# Screening crystals that contain tungsten by formation energy

We look for a crystal among 15 crystals that contain tungsten whose formation energy is -2.3883 eV/atom, within 0.1000 eV/atom. The formation energy is calculated with PBEsol, using VASP, for one candidate after the other.

The table below lists the mean atomic mass of each candidate, which is already known.

```
candidate                 mean atomic mass (u)
AlW2 (Fmmm)                                132
NiW2 (fluorite)                            142
NiW (Pmma)                                 121
RuW3 (Pm-3n)                               163
Ti2W2Si3Ge (Pmm2)                           78
ZrW4C5 (P-6m2)                              89
TaWCN (Pmm2)                                98
CoWSi (half-Heusler)                        90
Fe3RuW2 (Ama2)                             106
CaWO3 (cubic perovskite)                    54
Sr2CaWO6 (Fm-3m)                            50
Hf2WMoN4 (C2/m)                             87
TaWSi3Ge (P4mm)                             87
AlWN2 (P-6m2)                               60
TaRh6W (P4/mmm)                            123
```

Earlier results for crystals that contain tungsten show that those with a higher mean atomic mass mostly have a higher formation energy. We use this to guide the choice of the next candidate. The search starts with Fe3RuW2, which gives 0.0078 eV/atom. Since the result is above the target, we look for a lower mean atomic mass. Sr2CaWO6, at 50 u, gives -2.8332 eV/atom. From a linear estimate, a mean atomic mass of about 59 u should hit the target. Of the remaining crystals, AlWN2 is closest at 60 u, and its result is -0.5498 eV/atom. The linear estimate from the last two results is a mean atomic mass of about 52 u. The closest remaining candidate is CaWO3, with 54 u, and it yields -2.3750 eV/atom. The search ends here, as this crystal matches what we were looking for.